At what pressure does the mean nearest-neighbour distance of Sc2Ni2SnTe (R3m) reach 2.5412 Å, within 0.0030 Å? Calculations with PBEsol in GPAW 26.7.0 answer this. Only 0, 3, 6 and 9 GPa are open to calculation.

The first setting tried is 0 GPa. It yields 2.5800 Å. The result is too high, and pressure usually brings the atoms closer together. So 6 GPa is the next setting. It yields 2.5425 Å. This is within the tolerance. The search ends.